Searching crystals of space group I-4m2 for a target minimum direct gap

Among 10 crystals of space group I-4m2, we look for one whose minimum direct gap equals 5.0 eV to within 0.1 eV. The minimum direct gap is calculated with GLLB-SC in GPAW, one candidate after another. The geometries entering these calculations come from a prior relaxation with r2SCAN.

For each candidate the mean atomic mass is already known, as the following table shows.

```
candidate   mean atomic mass (u)
ScTaO4                        48
Al2GaSbAs2                    66
Al2GaSb3                      81
AlGa2As3                      65
Y2VPO8                        32
AlGa2P3                       43
Zn3SeS2                       57
ZnCd2Se3                      88
Al2GaP3                       36
MgScS2I                       52
```

For crystals of space group I-4m2, earlier results suggest that the mean atomic mass and the minimum direct gap tend to move in opposite directions: a higher mean atomic mass mostly comes with a smaller minimum direct gap. This helps us choose among the candidates.

We start with AlGa2As3, whose minimum direct gap comes out as 1.6 eV.

Since the value is too low, the search turns to a lower mean atomic mass, choosing Y2VPO8 (32 u). It gives 5.0 eV.

With this result inside the tolerance, we have found the crystal we were looking for.